Which of 12 films with (11-20) faces has a surface energy of 0.544 J/m², within 0.080 J/m²? The candidates are calculated one by one with PET-OMat-S in UPET 0.3.1. The table below gives, for each candidate, the mean nearest-neighbour distance from earlier calculations.

| candidate | crystal structure | film | mean nearest-neighbour distance (Å) |
|---|---|---|---|
| MgPb(11-20) | R-3m | 7.1 Å | 3.050 |
| MgGeN2(11-20) | R-3m | 8.9 Å | 1.969 |
| SrBi2O6(11-20) | P-31m | 11.1 Å | 2.155 |
| ScAlN2(11-20) | R-3m | 6.1 Å | 1.937 |
| WMoN2(11-20) | P6_3/mmc | 4.3 Å | 2.075 |
| Ga3InC3(11-20) | P-6m2 | 3.4 Å | 1.962 |
| LiNbO2(11-20) | P6_3/mmc | 7.3 Å | 1.997 |
| RbLaO2(11-20) | R-3m | 3.8 Å | 2.331 |
| GaInSbN(11-20) | P3m1 | 5.8 Å | 2.154 |
| ZnAlInO4(11-20) | R3m | 6.6 Å | 1.917 |
| WSiC2(11-20) | R3m | 6.2 Å | 1.884 |
| Ga4CdAs4S(11-20) | R3m | 8.0 Å | 2.442 |

For films with (11-20) faces, earlier results indicate that the surface energy is mostly lower where the mean nearest-neighbour distance is larger. The choice of the next candidate follows this.

For ScAlN2(11-20), the first candidate, the calculated surface energy is 2.291 J/m².

This is too high, so a crystal with a larger mean nearest-neighbour distance is taken next: Ga4CdAs4S(11-20), whose mean nearest-neighbour distance is 2.442 Å. It gives 0.490 J/m².

This crystal is the one looked for, and no further candidates need to be examined.